Among 11 crystals of space group Pmn2_1, a crystal with a band gap of 2.5 eV, within 0.1 eV, is sought. Candidates are calculated one after another with GLLB-SC, using GPAW. Structural relaxation had been performed separately, with PBEsol, before the values reported here were computed.

Values of mean atomic mass, already available for each candidate, are as follows.

| candidate | mean atomic mass (u) |
|---|---|
| GaAlP2 | 39.7 |
| InHO2 | 37.0 |
| Si3Ge | 39.2 |
| ZnCu2SiS4 | 43.6 |
| Sr2Ca2SiGe | 59.4 |
| GaAlN2 | 31.2 |
| LiBiTeSe | 105.6 |
| AlInP2 | 50.9 |
| Al2SbAs | 62.7 |
| GaHO2 | 25.7 |
| AlCd2AgS4 | 61.0 |

For crystals of space group Pmn2_1, the band gap is mostly smaller where the mean atomic mass is higher, according to earlier results. This relation informs the selection.

The first candidate is GaAlN2, with a calculated band gap of 4.7 eV. Because the result lies above the target, the choice falls on a crystal with a higher mean atomic mass, namely Al2SbAs (62.7 u). The calculated value is 1.6 eV. On a linear estimate from the last two results, the target corresponds to a mean atomic mass of about 53.6 u. The nearest remaining candidate is AlInP2, with 50.9 u. It gives 2.5 eV. After three runs, AlInP2 is found to meet the target, with 2.5 eV.